Among 14 crystals of space group R3m that contain sulfur, which has an elastic constant C11 of 70.45 GPa, within 3.00 GPa? We calculate the elastic constant C11 for one candidate after another with MACE-MPA-0 in MACE.

Earlier calculations give the following values of mean nearest-neighbour distance for the candidates.

| candidate | mean nearest-neighbour distance (Å) |
|---|---|
| Hg4Te2SeS | 2.73 |
| Zn4Te2SeS | 2.51 |
| ZnHg4S5 | 2.52 |
| MgBe3Te2S2 | 2.33 |
| Cu5Se2S3 | 2.29 |
| Zn2Cd2HgS5 | 2.46 |
| Cu2SiGeAs2S2 | 2.28 |
| Cd4Te2SeS | 2.71 |
| Mg2TeS | 2.58 |
| Sn4Te3S5 | 2.70 |
| SrNb3S6 | 2.50 |
| Zn3Cd2Se4S | 2.49 |
| InAgSO | 2.48 |
| Cd2Hg2SeS3 | 2.60 |

For crystals of space group R3m that contain sulfur, earlier results indicate that the elastic constant C11 is mostly lower where the mean nearest-neighbour distance is larger. The choice of candidates follows this trend.

Start with MgBe3Te2S2. The result is 90.53 GPa.

The value exceeds the target, so the choice moves to a larger mean nearest-neighbour distance. Zn2Cd2HgS5 (2.46 Å) gives 83.18 GPa.

Linear estimate from the last two points: a mean nearest-neighbour distance of about 2.69 Å. The closest remaining candidate is Sn4Te3S5, at 2.70 Å, which gives 53.41 GPa.

A linear estimate based on the last two runs points to a mean nearest-neighbour distance of about 2.56 Å. Mg2TeS, at 2.58 Å, is the nearest remaining choice and gives 71.86 GPa.

This crystal is the one sought, and the search ends.